Question: at which biaxial strain in the (10-10) plane does the volume per atom of AlGa2As3 (P3m1) reach 23.062 Å³, within 0.040 Å³? We answer this with PBE calculations in GPAW 26.7.0. The list of possible settings is fixed: -2.4, -1.6, -0.8 and 0 %. Runs at other settings are not possible.

We start at 0 %. The result is 23.850 Å³. So far the result is too high. From physics, stretching a crystal usually gives it more volume. The next setting is chosen on the side this points to. −1.6 % gives 23.321 Å³. A linear estimate from the last two points puts the target near −2.38 %. We run −2.4 %, the closest setting. It gives 23.062 Å³. That is within the tolerance of the target. The search ends here.